Our aim was to tune the biaxial strain in the (0001) plane until the maximum zone-centre phonon frequency without LO shift of SiGe (P3m1) came within 1 cm⁻¹ of 408 cm⁻¹. All runs were done in GPAW with r2SCAN. The runs were limited to 0, +1.5, +3 and +4.5 %, so no other settings were available to us.

The run at 0 % comes out at 417 cm⁻¹. The value from the first run, at the extreme setting, was too high. With only one direction left to go, we moved on to +1.5 %. This run gave 413 cm⁻¹. The linear estimate from the last two runs is about +3.4 %. We used +3 %, the nearest available setting, which gives 409 cm⁻¹. That is within the tolerance, so the search stops here.